The task is to find the biaxial strain in the (001) plane at which KNbO3 (cubic perovskite) has a mean nearest-neighbour distance of 2.195 Å. A deviation of 0.002 Å is allowed. Each run is a calculation with PBE, done in CP2K 2026.2. The allowed settings are -2, -1, 0, +1 and +2 %. We cannot run a calculation at any other setting.

The first setting is 0 %. The value there is 2.182 Å. The value so far is too low. We know that stretching a crystal usually moves its atoms apart. So the next setting is +1 %, on the side this points to. It gives 2.189 Å. A straight line through the last two runs reaches the target at about +1.9 %. The nearest setting available is +2 %. It gives 2.196 Å. This is within the tolerance, so the search ends.